Target: an entropy at 298 K of 11.07 J/(K·mol of atoms) ± 0.10 J/(K·mol of atoms) for MgB2 (P6/mmm). The setting varied is share of Mg replaced by Ti, and each run is a PBEsol calculation in VASP. The available settings are limited to 0, 25, 50, 75 and 100 %.

The first run, at 0 %, gives 11.41 J/(K·mol of atoms).

The first run used a setting at one end of the available range, and its value was too high. Only settings on one side therefore remain, and the next is 50 %, which gives 10.42 J/(K·mol of atoms).

A straight line through the last two runs reaches the target at about 17 %. The nearest available setting is 25 %, which gives 11.06 J/(K·mol of atoms).

This is within the tolerance of the target, so the search ends here.

The following table sets out each of these runs in turn, from first to last.

| share replaced (%) | entropy at 298 K (J/(K·mol of atoms)) |
|---|---|
| 0 | 11.41 |
| 50 | 10.42 |
| 25 | 11.06 |